Tuning the electron affinity of Bi3SbTe6 (single layer) by biaxial strain in its plane

Here we look for the biaxial strain in its plane at which the electron affinity of Bi3SbTe6 (single layer) equals 4.85 eV, within 0.02 eV, based on MS2 calculations in VASP. Runs are available only at the following settings: 0, +0.8, +1.6 and +3.2 %.

Starting at 0 %, the calculation gives 4.36 eV. A first run at the edge of the range gave too low a value. There is nothing further out to try, so the search moves inward to +0.8 %, which yields 4.49 eV. Drawing a straight line through the last two results puts the target near +3.02 %. The closest setting on offer is +3.2 %, and it gives 4.84 eV. The result lies within the tolerance, and the search is finished.